**Locating the pressure that yields a desired bulk modulus for SnAs (rock salt)**

Using UPET with PET-OMAD-S, we search for the pressure that brings the bulk modulus of SnAs (rock salt) to 82 GPa within 1 GPa. No setting other than 0, 1, 2, 3 and 4 GPa can be sampled.

The search begins at 4 GPa, with a result of 87 GPa. The first run used a setting at one end of the available range and gave a value above the target, so only settings on one side remain. The next run, at 3 GPa, gives 83 GPa. The search is complete after two runs, since this value matches the target within the tolerance.